**Searching crystals that contain vanadium for a chosen mean nearest-neighbour distance**

Among 13 crystals that contain vanadium, which one has a mean nearest-neighbour distance of 1.701 Å (within 0.030 Å)? We compute candidates singly with PBEsol in VASP 6.6.1.

Each candidate comes with a known mean atomic mass, listed below.

\begin{tabular}{lrr}
\hline
candidate & structure & mean atomic mass (u) \\
\hline
V3Ge & Cu3Au type & 56.36 \\
NbV3C2N2 & Pmm2 & 37.22 \\
BaVSO2 & P4/mmm & 50.47 \\
NbV3C4 & Pm-3m & 36.72 \\
V3Pt & Pm-3n & 86.98 \\
VW2CN2 & P3m1 & 76.44 \\
V6CoRh & Pm-3 & 58.44 \\
TiVO4 & P2\_1 & 27.13 \\
TiVCo4Sn2 & P4/nmm & 71.50 \\
VNiPt & Imm2 & 101.57 \\
TaVAl2O8 & I-4 & 34.49 \\
V2O5 & Pmmn & 25.98 \\
VS2 & rutile & 38.35 \\
\hline
\end{tabular}

For crystals that contain vanadium, earlier results link a higher mean atomic mass mostly to a larger mean nearest-neighbour distance. We pick candidates with this in mind.

A first calculation for V3Ge yields 2.649 Å. The result exceeds the target. Next comes V2O5, whose mean atomic mass is lower at 25.98 u, and it yields 1.696 Å. The result satisfies the target 1.701 Å, so the search ends here. It takes two runs.